Using PBE in VASP, we search for the biaxial strain in the (001) plane that gives GeO2 (rutile) a strain normal to the plane of 1.258 %, within 0.100 %. The settings available for the runs were -2, -1, +1 and +2 %, and no others.

The search begins at −1 %, with a result of 0.633 %.
The value so far is too low. Since a crystal that is stretched in a plane usually gets thinner across it, the next setting should lie on the side that corrects this, so we try −2 %, which gives 1.325 %.
Since the result now agrees with the target within the tolerance, no further runs are needed.